**Which of the crystals of space group R3 has the required formation energy**

The task is to find a crystal with a formation energy of -1.273 eV/atom, within 0.100 eV/atom, among 16 crystals of space group R3. The formation energy of each candidate is computed separately with PBEsol in the unnamed plane-wave code.

The volume per atom of each candidate is known from earlier calculations and is listed below.

| candidate | volume per atom (Å³) |
|---|---|
| LiTiSnBiO6 | 11.88 |
| Mg2CdHg3O6 | 15.09 |
| MgZn3Cd2O6 | 13.10 |
| Ir4SiGe3 | 14.09 |
| Mg2SiGeSe6 | 21.59 |
| TiNiBi2S6 | 20.33 |
| TiIn3O6 | 12.27 |
| Pt3TeO6 | 12.99 |
| TiAl3O6 | 9.06 |
| Li2BiPO6 | 10.27 |
| LuAl2GaO6 | 9.93 |
| GeSb2O6 | 13.48 |
| LiTa2AgS6 | 18.97 |
| FeRuSb2O6 | 12.19 |
| Y2ScAlO6 | 11.99 |
| Cd6Se5S | 27.52 |

Among crystals of space group R3, a larger volume per atom mostly goes with a higher formation energy, according to earlier results. The search uses this rule.

The first run concerns Mg2SiGeSe6 and gives -0.578 eV/atom. This result is too high. A crystal with a smaller volume per atom is tried next. That is LiTa2AgS6, with a volume per atom of 18.97 Å³. It gives -0.797 eV/atom. From the last two results, a linear estimate gives a volume per atom of roughly 13.28 Å³. Among the candidates left, MgZn3Cd2O6 is nearest with 13.10 Å³. The result is -1.488 eV/atom. The line through the two most recent results reaches the target near a volume per atom of 14.93 Å³. We take Mg2CdHg3O6 (15.09 Å³) and obtain -1.138 eV/atom. A linear estimate based on the last two runs points to a volume per atom of about 14.32 Å³. Ir4SiGe3, at 14.09 Å³, is the nearest remaining choice and gives -0.294 eV/atom. The result for Ir4SiGe3 moved away from the target, against the rule of thumb. The volume per atom is therefore not the only factor. The search continues. Since the result exceeds the target, GeSb2O6 follows, its volume per atom being smaller at 13.48 Å³. The result is -1.241 eV/atom. The result meets the target of -1.273 eV/atom, so this is the crystal that was looked for.